This search targets a mean nearest-neighbour distance of 2.3844 Å, within 0.0007 Å, for Si7Sn (Pm). The variable is the biaxial strain in the (001) plane, and PBE calculations in VASP supply each value. Only the settings -1.5, -1, -0.5 and 0 % enter the calculations, so the answer must come from among them.

We begin at 0 % and obtain 2.3936 Å.

The current result is too high, and stretching a crystal usually moves its atoms apart. The next run therefore uses −0.5 % and yields 2.3893 Å.

From the last two runs, a linear estimate gives about −1.07 %. The nearest setting we can use is −1 %, which yields 2.3848 Å.

This meets the target of 2.3844 Å within the tolerance, so no further runs are needed.

For reference, the table below gives the full sequence of runs described so far.

\begin{tabular}{lr}
\hline
strain (\%) & mean nearest-neighbour distance (Å) \\
\hline
0 & 2.3936 \\
-0.5 & 2.3893 \\
-1 & 2.3848 \\
\hline
\end{tabular}